Searching zinc vacancies for a target defect formation energy

The search covers 12 zinc vacancies and seeks a defect formation energy of 2.07 eV, within 0.10 eV, using PBE in GPAW for one candidate after another.

Earlier calculations provide the outward shift of the neighbours of every candidate. The table shows these values.

```
candidate   crystal structure                                                               defect  mean outward shift of neighbours (Å)
Zn3CdSe2S2               P3m1                          Zn vacancy (next to 4 Se), cell of 31 atoms                                 -0.09
ZnCdO2                   P3m1                           Zn vacancy (site 3 of 3), cell of 35 atoms                                  0.55
MgZnF4                   Cmmm  Zn vacancy, −2% biaxial strain in the (001) plane, cell of 23 atoms                                  0.12
LiZn3                P6_3/mmc                                         Zn vacancy, cell of 23 atoms                                 -0.02
Zr4ZnGeC2               P-6m2                                         Zn vacancy, cell of 31 atoms                                 -0.01
K4ZnP2                   R-3m                                         Zn vacancy, cell of 27 atoms                                 -0.10
Zn2HgS3                P6_3mc                           Zn vacancy (site 1 of 2), cell of 35 atoms                                  0.02
ZnGeAs2                 I-42d                                         Zn vacancy, cell of 31 atoms                                 -0.25
Zn4SO3                  P-43m                                         Zn vacancy, cell of 31 atoms                                  0.12
ZnCo2S4                spinel                                         Zn vacancy, cell of 27 atoms                                 -0.01
ZnGeP2                  I-42d                                         Zn vacancy, cell of 31 atoms                                 -0.16
ZnAl2S4                spinel                                         Zn vacancy, cell of 27 atoms                                  0.03
```

For zinc vacancies, earlier results link a larger outward shift of the neighbours to a higher defect formation energy in most cases. The choice of the next candidate follows this trend. A calculation for the Zn vacancy in ZnGeP2, the first candidate, gives a defect formation energy of 2.95 eV. That is too high, so the next candidate has a smaller outward shift of the neighbours: the Zn vacancy in ZnGeAs2, with an outward shift of the neighbours of -0.25 Å. It gives 2.02 eV. With this match, the search concludes after two runs.